# Finding the pressure at which MnSe (rock salt) reaches a target lattice parameter a

To locate the pressure at which MnSe (rock salt) attains a lattice parameter a of 3.7705 Å within 0.0080 Å, we performed PET-OMat-S calculations in UPET at several settings. Runs are available at 0, 2, 4 and 6 GPa and at no other setting.

The first run, at 4 GPa, gives 3.7257 Å. As the current result is too low and pressure usually shortens the lattice parameters, the search continues on the side this indicates, with 2 GPa. That run gives 3.7739 Å.

That is close enough to the target, so the search stops at this point, having taken two runs. An interpolation between the calculated points indicates that the value would equal 3.7705 Å at roughly 2.14 GPa.